Among 11 crystals of space group R3m, we look for one whose minimum optical phonon frequency comes to 24 cm⁻¹ within 4 cm⁻¹, calculating the minimum optical phonon frequency with PET-OMAD-S in UPET for one candidate after another.

For each of the candidates, the bulk modulus has been determined in previous calculations. The values are as follows.

\begin{tabular}{lr}
\hline
candidate & bulk modulus (GPa) \\
\hline
ZrHfTi2N4 & 253 \\
Zn2Hg3Te3Se2 & 46 \\
Ga5In2As7 & 60 \\
Ga5Sb4As & 51 \\
Ga4BAs5 & 73 \\
InB3Sb4 & 65 \\
Zr2Ti2CN3 & 238 \\
Si7PbC8 & 194 \\
InBAs2 & 69 \\
In5Sb4As & 43 \\
ZnInPTe & 56 \\
\hline
\end{tabular}

In earlier results for crystals of space group R3m, the bulk modulus and the minimum optical phonon frequency have mostly risen together, so that a higher bulk modulus points to a higher minimum optical phonon frequency. This serves as a guide for the search.

1. The search starts with ZnInPTe, and the result is 44 cm⁻¹.
2. Being too high, this points towards a lower bulk modulus. The candidate In5Sb4As, with a bulk modulus of 43 GPa, gives 25 cm⁻¹.

The value lies within the tolerance, so this is the crystal the search was meant to find.